Searching crystals that contain tungsten for a given density

I searched 11 crystals that contain tungsten for a density of 9.8 g/cm³, with a tolerance of 0.1 g/cm³, calculating one candidate at a time with PET-OMAD-S+D3(BJ) in UPET 0.3.1.

Here are the candidates with their known mean atomic mass:

```
candidate    structure  mean atomic mass (u)
WMoTeS3           P3m1                 83.93
W4Se3S5             Pm                 94.38
W4Se7S              Pm                110.02
Ba2CaWO6          I4/m                 59.46
W2Mo2TeSe7          Pm                103.33
W3MoSe8           Pmm2                106.60
W2Mo2TeSe6S       P3m1                 99.42
WMoTeSe3        Pmn2_1                107.38
KLaMgWO6         F-43m                 48.21
WMo3S8            Imm2                 60.68
WO2                R3m                 71.95
```

In earlier results for crystals that contain tungsten, the ones with a higher mean atomic mass mostly had a higher density, which is what I used here.

For W4Se3S5, my first candidate, the density is 9.0 g/cm³.

That is too low. The next candidate has a higher mean atomic mass. It is WMoTeSe3, at 107.38 u, and it gives 9.0 g/cm³.

The value is too low, so W4Se7S is tried next for its higher mean atomic mass of 110.02 u. It gives 9.8 g/cm³.

So this crystal is the answer, after three runs.